### Finding a crystal with a set band gap among crystals of three elements

The task was to find, among 12 crystals of three elements, one whose band gap was 3.76 eV within 0.10 eV. Candidates were calculated one at a time with vdW-DF-cx in VASP 6.6.1. The geometries used here came from an earlier relaxation with PBEsol. The table gives the mean atomic mass of each candidate, known in advance.

```
candidate,mean atomic mass (u)
SiGeO4 (P2_1/c),27.5
Si2Ge9C5 (Pm),48.1
TiGeO4 (Pnc2),30.7
WMoN (I-4m2),97.9
Sc2GaN3 (Immm),33.6
ZrHfO4 (Cmmm),55.6
Mn2FeNi9 (Cmmm),57.8
FeCo2Ni (P4/mmm),58.1
GaAlAs2 (R3m),61.6
Si4Ge3C (Amm2),42.8
CdPbS2 (P3m1),95.9
Li7NbO6 (R3),17.0
```

For crystals of three elements, a higher mean atomic mass had mostly come with a smaller band gap in earlier results, so the search followed that trend. For the first candidate, WMoN, the band gap came out as 0.00 eV. To bring the value up, we picked Sc2GaN3, with a lower mean atomic mass of 33.6 u, and obtained 0.82 eV. Too low: the next choice was Li7NbO6, whose mean atomic mass was lower at 17.0 u. The result was 3.83 eV. This crystal was the one sought, which ended the search.